## Locating the biaxial strain in the (001) plane at which HfCo2Si2 (I4/mmm) reaches a target density

We want to find the biaxial strain in the (001) plane at which HfCo2Si2 (I4/mmm) has a density of 8.94 g/cm³, give or take 0.02 g/cm³. The runs use PBEsol in VASP. The choice is limited to -1.6, -0.8, 0, +0.8 and +1.6 %. Runs at other settings are not possible.

The first run, at 0 %, gives 9.04 g/cm³.

The result so far is too high, and stretching a crystal usually lowers its density. On that basis the search continues with +0.8 %, which returns 8.95 g/cm³. The result lies within the tolerance, which completes the search after two runs.